The question is which of 12 crystals of space group P4_12_12 has a band gap of 9.2 eV. A tolerance of 0.2 eV is allowed. Each candidate is calculated one at a time with HSE06@PBE in GPAW 26.7.0. A separate relaxation with PBEsol gave the crystal structures.

We already know the mean atomic mass of every candidate. The table lists these values.

| candidate | mean atomic mass (u) |
|---|---|
| SiO2 | 20.03 |
| LiInO2 | 38.44 |
| TeO2 | 53.20 |
| ZnP2 | 42.44 |
| NaAlO2 | 20.49 |
| SiSe2 | 62.01 |
| PbF2 | 81.73 |
| SnF2 | 52.24 |
| LiGaO2 | 27.17 |
| LiAlO2 | 16.48 |
| GeF2 | 36.88 |
| CO2 | 14.67 |

Among crystals of space group P4_12_12, a higher mean atomic mass mostly goes with a smaller band gap. Earlier results show this. We use it to pick the next candidate.

First candidate: SiO2, with a band gap of 7.4 eV.

The result lies below the target. So we move to a lower mean atomic mass. CO2, with 14.67 u, gives 9.1 eV.

The result meets 9.2 eV. So this crystal is the answer.